Picking from crystals of space group P31m that contain oxygen the crystal closest to a target formation energy

Which of these 10 crystals of space group P31m that contain oxygen has a formation energy of −0.491 eV/atom, within 0.040 eV/atom? We find out by calculating one candidate after another with PBEsol in VASP. From earlier calculations, the volume per atom of each candidate is already known:

```
candidate,volume per atom (Å³)
Zn6Te5O,24.465
Cs3As5O9,22.175
Cd5SnO6,16.485
MgZn2O3,11.858
Rb3As5O9,20.667
MgCd5O6,15.465
K3As5O9,19.974
Na6S5O,20.757
Mg2Zn9SnO12,12.332
Mg2Zn3CdO6,12.487
```

The choice is guided by earlier results for crystals of space group P31m that contain oxygen, in which a larger volume per atom mostly meant a higher formation energy. The first run, for Na6S5O, gives −0.900 eV/atom. Too low, so we go to a larger volume per atom: Zn6Te5O (24.465 Å³), which gives −0.499 eV/atom. So this is the crystal we were looking for.